Here the task is to pick, out of 16 crystals that contain sulfur, one whose density is 5.793 g/cm³, within 0.300 g/cm³. Each candidate is run separately with LDA in the unnamed code.

The table lists the known mean atomic mass for each candidate.

```
candidate     structure  mean atomic mass (u)
ZrS           rock salt                    62
WS2               I-4m2                    83
MgS           rock salt                    28
WS2            P6_3/mmc                    83
K2S        antifluorite                    37
Li2S       antifluorite                    15
Sn4SeS3              Pm                    81
Hf2S           P6_3/mmc                   130
SnS           rock salt                    75
SnS         zinc blende                    75
WS2              P4/mmm                    83
Na2S       antifluorite                    26
MgS         zinc blende                    28
BeS         zinc blende                    21
MoS2          CdI2 type                    53
SrCdSiS4           Ama2                    51
```

The choice is guided by a trend seen in earlier results for crystals that contain sulfur: a higher mean atomic mass mostly goes with a higher density. First up is MgS (zinc blende), which gives 2.139 g/cm³. With the last result too low, SnS (rock salt) follows (mean atomic mass 75 u, which is higher), and it gives 5.436 g/cm³. Drawing a straight line through the last two points, the target sits near a mean atomic mass of 80 u. The closest remaining candidate is Sn4SeS3 at 81 u, which gives 5.770 g/cm³. Close enough: this is the crystal that was wanted.